The task is to find the strain along [001] under uniaxial stress at which MnFe2CoNi8 (P4/mmm) has a volume per atom of 11.106 Å³. A deviation of 0.005 Å³ is allowed. Each run is a calculation with PBE, done in Quantum ESPRESSO 7.5. The runs can be done at -4.5, -3, -1.5 and 0 %. No other settings are possible.

At 0 %, the first calculation gives 11.186 Å³.

The value so far is too high. We know that stretching a crystal usually gives it more volume. So the next setting is -3 %, on the side this points to. It gives 11.107 Å³.

This value is close enough to the target of 11.106 Å³. The search stops here.